The task: find, among 10 crystals that contain rhodium, a crystal whose maximum zone-centre phonon frequency without LO shift comes within 8 cm⁻¹ of 164 cm⁻¹. UPET computes one candidate after the other with PET-OMAD-S.

For each candidate, the table lists the mean atomic mass, which is known beforehand.

| candidate | mean atomic mass (u) |
|---|---|
| GaRh (P2_13) | 86.3 |
| NbAg2Rh (P4/mmm) | 102.9 |
| PtRh (R-3m) | 149.0 |
| RhRu3 (Cmcm) | 101.5 |
| NbAl7Rh3W (P312) | 64.5 |
| Rh4Ru3 (C2/m) | 102.1 |
| ScRh6C2S2 (Pm) | 68.2 |
| SrRh2 (cubic Laves) | 97.8 |
| In2Rh (antifluorite) | 110.8 |
| Al6RhIr (P-6m2) | 57.1 |

The search draws on a trend in earlier results for crystals that contain rhodium. Those with a higher mean atomic mass mostly show a lower maximum zone-centre phonon frequency without LO shift. First up is GaRh, yielding 252 cm⁻¹. Too high. We turn to RhRu3, whose mean atomic mass is higher at 101.5 u, and obtain 253 cm⁻¹. The result for RhRu3 moves away from the target, against the rule of thumb, so the mean atomic mass is not all that counts. The search continues. To bring the value down, we try In2Rh, with a mean atomic mass of 110.8 u, which is higher. It returns 163 cm⁻¹. This is the crystal the search is after, found after three runs.